# The bulk modulus across crystals that contain nickel and the crystal closest to a target

The task: find, among 10 crystals that contain nickel, a crystal whose bulk modulus is 133.62 GPa within 5.00 GPa. We run SevenNet-0 in SevenNet 0.13.0, one candidate at a time. Earlier calculations give the volume per atom of each candidate. The table below lists them.

| candidate | structure | volume per atom (Å³) |
|---|---|---|
| AlFeNi6 | P4/mmm | 11.1 |
| Al2NiPd | P2_1/m | 13.5 |
| AlNi6Ru | P4/mmm | 11.4 |
| Fe2CoNiPt3Rh | Pmm2 | 13.4 |
| CoNi2W | Pmmm | 12.1 |
| CoNiCu4Sn2 | Amm2 | 13.8 |
| KNiF3 | cubic perovskite | 13.5 |
| MgNiCu | P3m1 | 13.7 |
| Al4Ni2IrRu | R-3m | 12.9 |
| Co6Ni5Ru3 | P3m1 | 11.7 |

In earlier results for crystals that contain nickel, the bulk modulus was mostly lower where the volume per atom was larger. This tells us which candidate to try next. For AlNi6Ru, the first candidate, the bulk modulus is 218.40 GPa. Too high. We move to a larger volume per atom and take Fe2CoNiPt3Rh, with 13.4 Å³, which gives 169.08 GPa. That is too high, so the next pick has a larger volume per atom: CoNiCu4Sn2, at 13.8 Å³. It gives 131.37 GPa. This is the crystal we were after, found after three runs.